**Which of the crystals of space group Pmmm meets a set formation energy**

Among 10 crystals of space group Pmmm, one with a formation energy of -0.2347 eV/atom, within 0.0200 eV/atom, was sought. Candidates were calculated one after another with r2SCAN in the unnamed plane-wave code. For all candidates, the mean atomic mass was known beforehand:

```
candidate   mean atomic mass (u)
RhIrWMo                    143.7
NiCuPdSb                    87.6
Al6Cu5Pt                    56.2
NiIr2RuSi8                  64.1
ZrTi3Si4                    43.4
HfTiSi2                     70.6
NiPdW2                     133.2
Ta2CoNi                    119.9
ZrHf2SiO8                   50.4
Cu3Pt                       96.4
```

Earlier results for crystals of space group Pmmm showed that those with a higher mean atomic mass mostly had a higher formation energy. This trend guided the choice of candidates.

The first candidate was ZrHf2SiO8, with a calculated formation energy of -3.3191 eV/atom. Below target, so the search moved to a higher mean atomic mass: RhIrWMo (143.7 u) gave -0.2485 eV/atom. This was the crystal sought, and the search for -0.2347 eV/atom ended after two runs.